Share of Cl replaced by Br and the refractive index of NaCl (rock salt)

Calculations with PBEsol in VASP 6.6.1 are used to locate the share of Cl replaced by Br at which the refractive index of NaCl (rock salt) equals 1.630 to within 0.006. Runs are available only at 0, 25, 50, 75 and 100 %.

We begin at 50 % and obtain 1.659. Since the result lies above the target and the direction of change is not yet known, a second run follows at 25 %: 1.631. This meets the target of 1.630 within the allowed deviation. No further runs are needed.